The question is at which share of Si replaced by Ge the volume per atom of Si5SnC6 (Cm) reaches 12.53 Å³, within 0.05 Å³. It is answered by calculations with GFN1-xTB in tblite. At settings other than 0, 20, 60, 80 and 100 %, no runs could be done.

The calculation at 0 % serves as a starting point and gives 11.55 Å³. The value from the first run is too low, and that run used the extreme setting. Accordingly, the search continues on the one remaining side with 60 %, which gives 12.08 Å³.

The direction was correct, the step too small. Continuing to 80 % gives 12.30 Å³. The last step went in the right direction but not far enough. The next run is at 100 %, further along, and gives 12.52 Å³. The result therefore agrees with the target of 12.53 Å³ within the tolerance, and no further run is needed.